Selection from crystals of three elements on the basis of density

For a set of 16 crystals of three elements, a candidate with a density of 5.16 g/cm³, within 0.20 g/cm³, was sought. The calculations were performed with the unnamed plane-wave code and PBE+U+D3(BJ), one candidate at a time. The following table gives the known mean atomic mass for each candidate.

| candidate | structure | mean atomic mass (u) |
|---|---|---|
| Mg5ZnO6 | P4/mmm | 23.57 |
| WMoO4 | P-6m2 | 57.30 |
| HfTiO4 | I4_1md | 48.39 |
| AgAu3O2 | R-3m | 121.80 |
| WMoSe4 | P-6m2 | 99.28 |
| Mg5ZnSe6 | P4/mmm | 55.06 |
| Cu3AgO2 | R-3m | 55.08 |
| Zn4TeS3 | P-43m | 60.66 |
| Zn4Te3S | P-43m | 84.55 |
| Hf3TiO8 | Immm | 59.28 |
| HfTi3O8 | Immm | 37.51 |
| Zr3TiO8 | Pmm2 | 37.46 |
| Zn2TeS | P-4m2 | 72.60 |
| WMoS4 | P-6m2 | 68.01 |
| Na3AgO2 | R-3m | 34.81 |
| Cd2TeSe | P-4m2 | 107.85 |

Earlier results for crystals of three elements show that those with a higher mean atomic mass mostly have a higher density. This trend was used to guide the choice of candidates. Initially, Zn4Te3S was calculated, and its density was found to be 5.41 g/cm³. A crystal with a lower mean atomic mass was required, since the result was too high. For Zn2TeS, with 72.60 u, the calculation yielded 5.08 g/cm³. With this value, the crystal sought was found, and no further candidates were examined.